**Screening of crystals of three elements for a chosen Young's modulus**

This search looks through 8 crystals of three elements for a Young's modulus of 79.8 GPa, within 5.0 GPa. I ran PET-OMat-S calculations in UPET for one candidate after another.

I start from the volume per atom of the candidates, which earlier calculations have already determined. The values are listed below.

| candidate | structure | volume per atom (Å³) |
|---|---|---|
| Ta3WO8 | Pmmm | 12.234 |
| Mn4Co3Pt | P4/mmm | 12.536 |
| Co2Cu4Ag | C2/m | 12.477 |
| FeNiP | Pm | 11.033 |
| AuIrS2 | R-3m | 19.639 |
| Ga2InAs3 | Imm2 | 25.658 |
| Pd2SiGe | P2_1/c | 15.865 |
| Y2AlN3 | P-3m1 | 12.613 |

Earlier results for crystals of three elements show that those with a larger volume per atom mostly have a lower Young's modulus. I use this to guide the choice.

Starting candidate: FeNiP, result 208.4 GPa.

To bring the value down, I picked AuIrS2, with a larger volume per atom (19.639 Å³), and got 96.0 GPa.

The result is above the target. Next came Ga2InAs3, with a larger volume per atom of 25.658 Å³, which gave 78.3 GPa.

This is the crystal the search was meant to find, and no further candidates need checking.